## Finding the strain along [010] under uniaxial stress that gives Cs5Br2Cl3 (Cmmm) a chosen band gap

At which strain along [010] under uniaxial stress does the band gap of Cs5Br2Cl3 (Cmmm) reach 4.73 eV, within 0.01 eV? Calculations with PBEsol in GPAW answer this. Calculations can be run only at the settings -1, 0, +1 and +2 %, so the answer has to be taken from among these values.

The search starts at 0 %, with a result of 4.70 eV. This lies below the target. To see which way the value moves, a second run is made at +2 %, which gives 4.64 eV. A linear estimate from the last two results places the target near -1.0 %, so the next run is at -1 %, the closest setting. It gives 4.73 eV. The target, 4.73 eV, is reached within the tolerance, so the search ends.